### Finding the biaxial strain in the (0001) plane that gives ZnNiSn2 (P-3m1) a chosen maximum zone-centre phonon frequency without LO shift

For ZnNiSn2 (P-3m1), a maximum zone-centre phonon frequency without LO shift of 199.6 cm⁻¹ is targeted, with a tolerance of 0.7 cm⁻¹. The biaxial strain in the (0001) plane is varied, and each setting is calculated with SevenNet-l3i5 in SevenNet 0.13.0. The search is restricted to -3, -2, -1 and 0 %, since runs are possible at these settings alone.

At -2 %, the result is 201.7 cm⁻¹. Since the value is too high and one run gives no direction, the next run is at -1 %. It yields 206.2 cm⁻¹. The result moved away from the target. The search therefore turns to -3 %, on the opposite side, which gives 198.3 cm⁻¹. The settings -3 % and -2 % are adjacent in the available range. The target, 199.6 cm⁻¹, falls between their results. Neither result is within the tolerance, so no setting meets the target. The nearest result comes from -3 % and is 198.3 cm⁻¹. Linear interpolation between the two places the target at about -2.6 %.